## A screen of crystals of four elements for a chosen longitudinal speed of sound

Which of 11 crystals of four elements has a longitudinal speed of sound of 5.392 km/s, within 0.100 km/s? To answer this, we run PBE calculations in SIESTA, one candidate at a time.

The table below lists the known mean atomic mass of each candidate.

```
candidate   structure  mean atomic mass (u)
Ba2LaNbO6        C2/m                 60.25
RbLaSeO          Pmm2                 79.84
MgCdNF           P3m1                 42.43
Na4SeSO8         F222                 23.64
MgCd2HgTe4         Cm                120.01
SrPbS2O6           Pm                 45.49
MgHf2ZnO6          R3                 54.27
SrCdPCl          Pmm2                 66.61
TiNbW2O8         Pmmm                 53.04
Ba2TaSnO6       Fm-3m                 67.03
Zn4CdSe4S         R3m                 72.19
```

Among crystals of four elements, a higher mean atomic mass mostly goes with a lower longitudinal speed of sound, according to earlier results. This guides which candidate I pick next.

For the first candidate, TiNbW2O8, we obtain 7.123 km/s. To bring the result down, we look for a crystal with a higher mean atomic mass. RbLaSeO, at 79.84 u, gives 3.319 km/s. The last two results suggest, by a straight line, a mean atomic mass of about 65.24 u for the target. Among the candidates left, SrCdPCl (66.61 u) is nearest, and its result is 3.745 km/s. To raise the result, we look for a crystal with a lower mean atomic mass. MgHf2ZnO6, at 54.27 u, gives 6.072 km/s. We fit a straight line to the last two results and obtain a mean atomic mass of about 57.88 u for the target. The closest remaining candidate, Ba2LaNbO6 with 60.25 u, gives 5.402 km/s. The result falls within the tolerance, so this is the crystal the search is after.